Among 10 crystals of three elements, we look for a band gap of 4.25 eV, within 0.10 eV. Calculations with r2SCAN in VASP 6.6.1 handle one candidate at a time.

Each candidate's formation energy is already known from past calculations. The table gathers them in one place.

| candidate | structure | formation energy (eV/atom) |
|---|---|---|
| Nb4CoP | P4/mcc | -0.46 |
| CsAuO | Cmcm | -0.94 |
| MoPbO4 | I4_1/a | -2.02 |
| ZnPbS2 | P3m1 | -0.66 |
| Si3SnO8 | C2 | -2.64 |
| In3P2N | P3m1 | -0.12 |
| Al5In3P8 | P3m1 | -0.57 |
| Ta3SiC4 | P-43m | 0.00 |
| Y2Mg3Cd5 | Amm2 | -0.12 |
| CaTeO4 | I4_1/a | -1.96 |

Earlier results for crystals of three elements show a pattern. Those with a higher formation energy mostly have a smaller band gap. That helps steer the search.

The first candidate is ZnPbS2. Its band gap comes out at 1.09 eV.

This is below the target. A candidate with a lower formation energy should help, and Si3SnO8 has one, at -2.64 eV/atom. Its result is 4.28 eV.

This crystal is the one the search was looking for.